Finding a crystal with a wanted density among crystals of space group P4/nmm

Goal of this workflow: among 14 crystals of space group P4/nmm, find one whose density is within 0.20 g/cm³ of 8.36 g/cm³. The candidates are calculated one at a time in UPET 0.3.1 at the PET-OMat-S+D3(BJ) level. To guide the choice, here is the known mean atomic mass of each candidate.

| candidate | mean atomic mass (u) |
|---|---|
| CdSnO2 | 65.78 |
| KMgSb | 61.72 |
| VPO5 | 23.13 |
| CsMgSb | 92.99 |
| LaBiS2O | 85.60 |
| SrCaH4 | 21.96 |
| Bi2Se2O | 118.38 |
| CaClF | 31.51 |
| LaSCl | 68.81 |
| LiHO | 7.98 |
| CuBr | 71.72 |
| Bi2Te2O | 137.83 |
| KCdP | 60.83 |
| BaIF | 94.41 |

In earlier results for crystals of space group P4/nmm, the density was mostly higher where the mean atomic mass was higher. We use that to pick the next candidate.

First up is VPO5. The calculation gives a density of 3.25 g/cm³.

Since we fell short, the next choice is BaIF, with a higher mean atomic mass of 94.41 u. Its result is 5.42 g/cm³.

We need to go up, so we try Bi2Te2O, whose mean atomic mass of 137.83 u is higher. The calculation gives 8.24 g/cm³.

This crystal meets the target within the tolerance. The search took three runs in total.